Which of 10 crystals of three elements has a density of 5.9 g/cm³, within 0.2 g/cm³? I calculate the density one candidate at a time with r2SCAN in VASP. Known values of the mean atomic mass for the candidates:

```json
[
  {"candidate": "Al3As2P (Imm2)", "mean atomic mass (u)": 43.6},
  {"candidate": "Co4Ni5Mo3 (P4/mmm)", "mean atomic mass (u)": 68.1},
  {"candidate": "In4SbP3 (Amm2)", "mean atomic mass (u)": 84.2},
  {"candidate": "Ag4B3C (P-6m2)", "mean atomic mass (u)": 59.5},
  {"candidate": "ZrSnO4 (Cmmm)", "mean atomic mass (u)": 45.7},
  {"candidate": "KIF4 (I4/mcm)", "mean atomic mass (u)": 40.3},
  {"candidate": "Al3InP4 (Pm)", "mean atomic mass (u)": 40.0},
  {"candidate": "TiSiO4 (P-6m2)", "mean atomic mass (u)": 23.3},
  {"candidate": "CaSn2O5 (C2/c)", "mean atomic mass (u)": 44.7},
  {"candidate": "In6PN5 (Cm)", "mean atomic mass (u)": 65.8}
]
```

Among crystals of three elements, a higher mean atomic mass has mostly gone with a higher density in earlier results. This guides which candidate I try next.

First, TiSiO4: 1.9 g/cm³. Since the value falls short, I move to a higher mean atomic mass and choose ZrSnO4 (45.7 u). The result is 6.0 g/cm³. This crystal meets the target, which ends the search after two runs.